### The work function of films with (110) faces that contain germanium: a targeted search

Which of 10 films with (110) faces that contain germanium has a work function of 4.288 eV, within 0.040 eV? The candidates are calculated one by one with PBEsol in Quantum ESPRESSO. The table below gives, for each candidate, the mean nearest-neighbour distance from earlier calculations.

| candidate | crystal structure | film | mean nearest-neighbour distance (Å) |
|---|---|---|---|
| La5Al3Ge5Sn2(110) | – | 8 Å, Sn at the surface | 2.696 |
| HfPtGe(110) | half-Heusler | 8.6 Å | 2.582 |
| TiWSi2Ge2(110) | F222 | 4.1 Å | 2.469 |
| LaNi2SiGe(110) | I4mm | 8.2 Å | 2.407 |
| MnNi2Ge(110) | Heusler | 6.1 Å | 2.423 |
| La5Al3Ga2Ge5(110) | – | 8 Å, Ga at the surface | 2.676 |
| MoSiGe(110) | I4mm | 11.5 Å | 2.564 |
| ZrTiSi2Ge2(110) | F222 | 6.5 Å | 2.514 |
| TiSiGe(110) | F222 | 6.3 Å | 2.447 |
| ZnRu2Ge(110) | P4/mmm | 6.3 Å | 2.525 |

Among films with (110) faces that contain germanium, a larger mean nearest-neighbour distance has mostly gone with a smaller work function in earlier results, and the search makes use of this. The search begins with HfPtGe(110), which gives 4.202 eV. As the value falls short of the target, the next candidate is chosen with a smaller mean nearest-neighbour distance. This is MoSiGe(110) (2.564 Å), which yields 4.274 eV. This crystal is therefore the one sought, and the search ends.